The question is at which share of Ag replaced by Au the volume per atom of YMgAg (P-62m) reaches 22.16 Å³, within 0.06 Å³. I answer it with r2SCAN calculations in the unnamed plane-wave code. The settings open to me are 0, 33.3, 66.7 and 100 %. Nothing in between can be run.

At 66.7 % the result is 22.66 Å³.

The value is above the target. With only one point I cannot tell which way to move, so I ran a second calculation at 100 %, which gives 22.17 Å³.

This value is acceptable, and I stopped the search.